To see where the band gap of Ba2HgB2O6 (R-3m) comes to 1.797 eV within 0.020 eV, I varied the pressure and calculated each case with PBE+D3(BJ) in VASP. I should mention that the geometries were relaxed beforehand with PBE. Of all the settings, only 0, 2.5, 5 and 7.5 GPa are open to me for runs.

My first run, at 0 GPa, gave 1.470 eV. The value from my first run was too low, and that run had used the last setting available in that direction. That left one side only, so I tried 5 GPa and got 1.737 eV. I was heading the right way but hadn't reached the target, so I tried 7.5 GPa next. The result was 1.801 eV. This meets the target of 1.797 eV within the tolerance, and I ended the search after three runs.